Finding the biaxial strain in its plane at which SnSeS (single layer) reaches a target mean nearest-neighbour distance

We look for the biaxial strain in its plane at which SnSeS (single layer) has a mean nearest-neighbour distance of 2.686 Å. A difference of 0.003 Å is allowed. The runs use PBE in GPAW. The available settings are 0, +1.5, +3 and +6 %. Runs at any other setting are not possible.

The first run, at 0 %, gives 2.654 Å.

The last run gives a value that is too low. The next setting follows from the fact that stretching a crystal usually moves its atoms apart. It is +3 %, and it gives 2.687 Å. The result at +3 %, 2.687 Å, lies within the tolerance. We stop after two runs.